At which strain along [0001] under uniaxial stress does the mean nearest-neighbour distance of GaBSbP (P3m1) come to 2.130 Å? We accept results within 0.001 Å. The calculations use PBEsol in Quantum ESPRESSO 7.5. The runs are limited to -4.5, -3, -1.5 and 0 %.

We start at 0 %. The result is 2.146 Å.

The value so far is too high. We know that stretching a crystal usually moves its atoms apart. So the next run used -3 %. It gave 2.130 Å. That is close enough to the target of 2.130 Å. The search stops here.